The question is at which pressure the density of NaF (rock salt) reaches 2.78 g/cm³, within 0.01 g/cm³. We answer it with PBEsol calculations in Quantum ESPRESSO. Runs exist for 0, 1.5, 3, 4.5 and 6 GPa. Those are the only settings we can pick from.

At 4.5 GPa, the first calculation comes out at 3.00 g/cm³. The current value is too high. It is known that pressure raises the density. Following that, the next setting is 1.5 GPa, with a result of 2.86 g/cm³. If we draw a straight line through the last two runs, it reaches the target at about -0.2 GPa. The nearest setting we can use is 0 GPa, and that gives 2.78 g/cm³. Since this is within the tolerance of the target value, there is no need for another run.

Putting it all together, this table shows each run in the sequence we did them.

| pressure (GPa) | density (g/cm³) |
|---|---|
| 4.5 | 3.00 |
| 1.5 | 2.86 |
| 0 | 2.78 |